We search 11 crystals of space group I-4 for one with an effective electron mass of 1.448 mₑ. A deviation of up to 0.050 mₑ is accepted. Each candidate is calculated in turn with AM05 in SIESTA 5.4.2.

We already have the band gap of each candidate from earlier calculations. The values are as follows.

| candidate | band gap (eV) |
|---|---|
| Ga2CdO4 | 1.8 |
| CaIn2Te4 | 1.3 |
| Sc2AlGaN4 | 2.7 |
| ZrHfSiGeO8 | 4.1 |
| KLaZrTiO6 | 2.6 |
| Li3AgH8N4 | 1.8 |
| NaAl2AgTe4 | 1.6 |
| AlGaAu2S4 | 0.5 |
| LiAl2AgTe4 | 1.9 |
| AlGaIn2N4 | 1.1 |
| Na2AlGaS4 | 3.2 |

Earlier results for crystals of space group I-4 help here. In them, band gap and effective electron mass mostly increase together. The choice of candidate follows from this.

LiAl2AgTe4 is the first candidate. It gives an effective electron mass of 0.173 mₑ. This result is too low. A crystal with a larger band gap is tried next. That is ZrHfSiGeO8, with a band gap of 4.1 eV. It gives 1.422 mₑ. This is within the tolerance of the target. This crystal is the one we were looking for.